This entry searches 13 crystals of space group Cmmm for one whose mean nearest-neighbour distance is 3.07 Å to within 0.03 Å. Candidates are calculated one after another with PBEsol, using the unnamed plane-wave code.

For each candidate, the table gives the mean atomic mass, which is known in advance.

```
candidate	mean atomic mass (u)
ScTaO4	48.3
Ta3VC4	80.2
Ge3Sn	84.1
GaIn3S4	67.8
Hf2TiN	104.7
TaNF	71.3
Mn3Co2IrGe6	75.9
Pb3Te2S	151.5
SrYCoO4	42.8
TaVO4	49.3
YWO4	56.1
ZrHfCo4Si4	61.8
Ti4C3	32.5
```

The choice is guided by earlier results for crystals of space group Cmmm, in which the mean atomic mass and the mean nearest-neighbour distance mostly rise together. The first candidate is TaVO4, with a calculated mean nearest-neighbour distance of 1.98 Å. The value is too low, which points to a higher mean atomic mass. The next choice, Pb3Te2S at 151.5 u, yields 3.06 Å. The result lies within the allowed deviation from the target, and this crystal ends the search.